The aim here is to find the strain along [11-20] under uniaxial stress at which the mean nearest-neighbour distance of MgSnO3 (R32) reaches 2.0296 Å, within 0.0009 Å. The calculations use PBEsol in VASP. Calculations were possible only at -2.4, -1.2, 0, +1.2 and +2.4 %.

The search begins at 0 %, with a result of 2.0456 Å. The value so far is too high. Since stretching a crystal usually moves its atoms apart, the next setting should lie on the side that corrects this, so we try −1.2 %, which gives 2.0370 Å. A linear estimate from the last two runs puts the target near −2.2 %, so we run at −2.4 %, the closest setting available, and get 2.0292 Å. That is close enough to the target of 2.0296 Å, and the search stops after three runs.